# Among crystals that contain gallium: finding a crystal with a given Young's modulus

The task was to find a crystal with a Young's modulus of 46.38 GPa, within 0.70 GPa, among 13 crystals that contain gallium. Calculations used PBE+D3(BJ) in the unnamed code, one crystal after another. We started from earlier results. The table gives the mean nearest-neighbour distance for each candidate.

```
candidate         mean nearest-neighbour distance (Å)
GaInSe2 (C2/m)                                   2.59
GaTlTeSe (P-6m2)                                 2.65
Ga3SeS2 (C2/m)                                   2.37
GaIn3SeS3 (Pm)                                   2.48
GaInSe2 (P-3m1)                                  2.57
GaTe (P6_3/mmc)                                  2.56
GaTlS2 (P-6m2)                                   2.48
GaInS2 (R3m)                                     2.44
GaS (P6_3/mmc)                                   2.34
YGaN2 (P-4m2)                                    2.07
GaInTe2 (P6_3mc)                                 2.70
GaInTeSe (P-6m2)                                 2.61
GaIn3Se3S (Pm)                                   2.54
```

Among crystals that contain gallium, a larger mean nearest-neighbour distance had mostly gone with a lower Young's modulus in earlier results. We used this to choose. YGaN2 was calculated first. The Young's modulus was 91.12 GPa. That was too high. So a crystal with a larger mean nearest-neighbour distance came next: GaInSe2 (C2/m), with 2.59 Å. It gave 46.77 GPa. This crystal met the target of 46.38 GPa. The search ended.